# Solution sheet: biaxial strain in the (001) plane and the mean nearest-neighbour distance of HgPSe3 (C2/m)

Goal: the biaxial strain in the (001) plane where HgPSe3 (C2/m)'s mean nearest-neighbour distance comes to 2.3203 Å, within 0.0008 Å. Calculations are done with PBE+D3(BJ) in VASP. We can run the calculation at -1, 0, +1 and +2 % only.

First run: 0 %. Result: 2.3227 Å. The current value is too high. Physics tells us that stretching a crystal usually moves its atoms apart. This points to -1 %, which gives 2.3185 Å. No setting meets the target. The settings -1 % and 0 % are neighbours, and 2.3203 Å lies between their results. Neither is close enough. The nearest is -1 %, which gives 2.3185 Å. Linear interpolation puts the target at about -0.6 %.